Looking through crystals that contain aluminium for a set value of mean nearest-neighbour distance

Among 10 crystals that contain aluminium, we look for one with a mean nearest-neighbour distance of 2.54 Å, to within 0.02 Å. Each candidate is calculated in turn, with SevenNet-0 in SevenNet 0.13.0.

We start from the known mean atomic mass of each candidate:

| candidate | structure | mean atomic mass (u) |
|---|---|---|
| AlInAs2 | R3m | 72.91 |
| AlGa2InSb4 | Pmm2 | 96.04 |
| Y2ScAlO6 | P4/mmm | 34.57 |
| MgAlInO4 | R3m | 32.87 |
| Al2Ni | antifluorite | 37.55 |
| Zr3AlN | Cmcm | 62.93 |
| AlCuSnO4 | Imma | 39.03 |
| Al4As3P | P3m1 | 45.46 |
| TiAl2Co2Ni | P-4m2 | 46.40 |
| LaYAl2O6 | R-3 | 37.78 |

Among crystals that contain aluminium, a higher mean atomic mass mostly goes with a larger mean nearest-neighbour distance, according to earlier results. That helps us pick the next candidate. We begin with LaYAl2O6, which gives 2.01 Å. Below the target, so we choose AlInAs2, whose mean atomic mass of 72.91 u is higher, and obtain 2.53 Å. Close enough to 2.54 Å. This crystal is the one we were after.